This section seeks the strain along [001] under uniaxial stress that brings the maximum zone-centre phonon frequency without LO shift of LiInO2 (I4_1/amd) to 546 cm⁻¹, within 1 cm⁻¹. The calculations are done with PBEsol in the unnamed plane-wave code. Only the settings -2, -1, 0, +1 and +2 % were available for the runs.

A first run is made at 0 % and gives 540 cm⁻¹. Since the value is too low and one run alone cannot show the direction, a second run follows at −2 %, giving 528 cm⁻¹. From a straight line through the last two points, about +1.0 % should reach the target. Running at the nearest setting, +1 %, gives 546 cm⁻¹. The tolerance is satisfied at this point, which concludes the search.

All of the runs described so far are summarised below, in the sequence in which they were performed.

```json
[
  {"strain (%)": 0, "max. phonon at Γ, no LO shift (cm⁻¹)": 540},
  {"strain (%)": -2, "max. phonon at Γ, no LO shift (cm⁻¹)": 528},
  {"strain (%)": 1, "max. phonon at Γ, no LO shift (cm⁻¹)": 546}
]
```